This search finds the biaxial strain in the (110) plane for which Si2GeSn (P-4m2) reaches a mean nearest-neighbour distance of 2.4434 Å, with a tolerance of 0.0009 Å. Runs use LDA in VASP 6.6.1. Permitted settings for the runs are -1, -0.5, 0, +0.5 and +1 %. Intermediate values are not available.

The search begins at 0 %, with a result of 2.4529 Å. The value is too high. Since stretching a crystal usually moves its atoms apart, the next run uses -0.5 %, which gives 2.4482 Å. A linear estimate from the last two runs puts the target at about -1.01 %. The run at -1 %, the closest setting, gives 2.4435 Å. The result lies within the tolerance, and no further runs are needed.